### Finding the biaxial strain in the (001) plane that gives HfSiSn2O8 (Cmmm) a desired minimum direct gap

At which biaxial strain in the (001) plane does the minimum direct gap of HfSiSn2O8 (Cmmm) come to 1.98 eV, within a tolerance of 0.03 eV? To answer this, a series of PBEsol calculations was run in VASP. Calculations are available only at -1.5, 0, +1.5 and +3 %, so the answer can be given only in terms of these settings.

The first setting tried is 0 %, which gives 2.17 eV.

With the value too high and only one point available, it is unclear which way the setting should move, so a further run is made at +3 %, where the result is 1.85 eV.

The last two runs, joined by a straight line, suggest that the target lies at about +1.8 %. The next run therefore uses +1.5 %, the nearest setting available, and gives 2.00 eV.

Since this agrees with the target of 1.98 eV within the tolerance, no further runs are needed.